Goal: an elastic constant C12 of 180 GPa, within 3 GPa. Candidates: 12 crystals that contain gallium. Method: PBEsol in VASP 6.6.1, one candidate per run.

Earlier calculations give the mean nearest-neighbour distance of each candidate. The table lists them.

```
candidate       structure  mean nearest-neighbour distance (Å)
GaCuO2           P6_3/mmc                                 1.88
GaIn5SbAs5           P3m1                                 2.61
Ga4InP5               R3m                                 2.37
AlGa2Sb3            I-4m2                                 2.65
AlGa3Ag4O8           R-3m                                 1.98
Al3Ga3Sb5As          P3m1                                 2.60
Al2Ga3SbAs4           R3m                                 2.47
GaBN2                 R3m                                 1.65
MgGaInSe4             R3m                                 2.53
AlGaCo       half-Heusler                                 2.42
GaIn3As4            P-43m                                 2.54
Na2GaIn             F-43m                                 3.07
```

We choose by mean nearest-neighbour distance. For crystals that contain gallium, a larger mean nearest-neighbour distance has mostly gone with a lower elastic constant C12.

1. Al2Ga3SbAs4 is calculated first. Its elastic constant C12 is 52 GPa.
2. The value is too low. A smaller mean nearest-neighbour distance should help, so we try GaBN2 (1.65 Å). It gives 178 GPa.

This is the crystal we were looking for.